The question was which of 9 crystals of space group R-3m has a maximum zone-centre phonon frequency without LO shift of 461.7 cm⁻¹, within 10.0 cm⁻¹. We calculated the maximum zone-centre phonon frequency without LO shift for one candidate at a time with PBE in VASP 6.6.1.

The mean nearest-neighbour distance of each candidate was already known from earlier calculations and is listed below.

```
candidate  mean nearest-neighbour distance (Å)
NaYbTe2                                   3.11
CoPtSe2                                   2.36
NaLi6BiO6                                 2.03
NaAsF4                                    2.18
BaSrO2                                    2.68
Mg4SiGe                                   2.76
RbLuSe2                                   3.00
KNaCl2                                    2.97
LiScF4                                    2.12
```

The choice followed earlier results for crystals of space group R-3m, in which a larger mean nearest-neighbour distance was mostly accompanied by a lower maximum zone-centre phonon frequency without LO shift.

A first calculation for KNaCl2 gave 177.9 cm⁻¹. This was too low, so a crystal with a smaller mean nearest-neighbour distance came next: NaAsF4, whose mean nearest-neighbour distance is 2.18 Å. It gave 437.0 cm⁻¹. The last two results, on a straight line, pointed to a mean nearest-neighbour distance of about 2.10 Å. Among those left, LiScF4 (2.12 Å) was nearest. Its result was 479.9 cm⁻¹. Between 2.12 Å and 2.18 Å was where the mean nearest-neighbour distance of the wanted crystal should have been, according to the search rule and the results collected. When the search ended, no candidate left untried had a mean nearest-neighbour distance in that range. The result nearest to it came from LiScF4, at 479.9 cm⁻¹.